Our task is to find the strain along [111] under uniaxial stress that brings the mean nearest-neighbour distance of Cr4GaCuS8 (F-43m) to 2.3378 Å, within 0.0009 Å. Each trial is a calculation with PBE, run in Quantum ESPRESSO. The available settings are limited to -2, -1, 0, +1 and +2 %. Other settings cannot be computed.

At −2 %, the starting point, the value comes out as 2.3238 Å. Here the result is too low. Since stretching a crystal usually moves its atoms apart, we can tell where to look rather than guess. The next run uses 0 %, and it yields 2.3342 Å. Drawing a straight line through the last two results, we expect the target near +0.7 %. We run at +1 %, the closest setting available, and obtain 2.3372 Å. That is close enough to 2.3378 Å, and we can stop here.